How to find the pressure that gives CaSiO3 (cubic perovskite) a wanted band gap

At which pressure does the band gap of CaSiO3 (cubic perovskite) reach 4.41 eV, within 0.03 eV? We answer this with calculations using PBEsol in ABINIT. Runs are available at 0, 3, 6 and 9 GPa and at no other settings.

Starting at 0 GPa, the calculation returns 4.01 eV.
The value from the first run, made at the end of the range, is too low. The remaining settings all lie on one side, so 6 GPa comes next. It yields 4.39 eV.
This lies within the tolerance, so we are done.